Among 15 crystals of space group Cm, the aim is to find one with a volume per atom of 17.51 Å³, within 0.50 Å³, calculating one candidate at a time with PBE+D3(BJ) in VASP 6.6.1.

The mean atomic mass is already known for every candidate and is listed below.

```
candidate      mean atomic mass (u)
Bi2Te2Se                      150.4
WMoTe4                        131.7
Bi5SbTe5Se4                   141.4
W5Se4S6                        95.2
TiNbSnTe6                     113.9
TaNbW2TeSe7                   110.2
ReWS4                          83.0
Bi2Sb2Te2Se3S                 118.6
ZrHf3Te4Se4                   121.1
TaV2AsS6                       55.0
Sn5SeS9                        64.1
GaCuI3Br                       99.0
Pt3Se4S2                      107.2
Si6GeSn5                       69.6
Cd2AsPTe6                     109.6
```

The choice of the next candidate draws on earlier results for crystals of space group Cm: there, a higher mean atomic mass mostly accompanies a larger volume per atom. For W5Se4S6, the first candidate, the volume per atom comes out as 18.38 Å³. With the value too high, ReWS4 follows, having a lower mean atomic mass of 83.0 u. It gives 17.20 Å³. Since the result is close enough to the target of 17.51 Å³, this is the crystal sought, found after two runs.